The task is to find the biaxial strain in its plane at which the mean nearest-neighbour distance of BiSbTe3 (single layer) reaches 3.0845 Å, within 0.0020 Å. This is determined by calculations with SevenNet-0 in SevenNet. Only the settings 0, +1.5, +3 and +4.5 % can be run.

The first run, at +3 %, gives 3.1000 Å. So far the value is too high. It is known that stretching a crystal usually moves its atoms apart. The next setting is therefore +1.5 %, which gives 3.0898 Å. The change was in the right direction but too small. A run further on, at 0 %, yields 3.0804 Å. Settings 0 % and +1.5 % are adjacent among those available, and the target of 3.0845 Å lies between their results. Neither result is within the tolerance. The closest is that of 0 %, at 3.0804 Å. Linear interpolation between the two results reaches 3.0845 Å at about +0.7 %.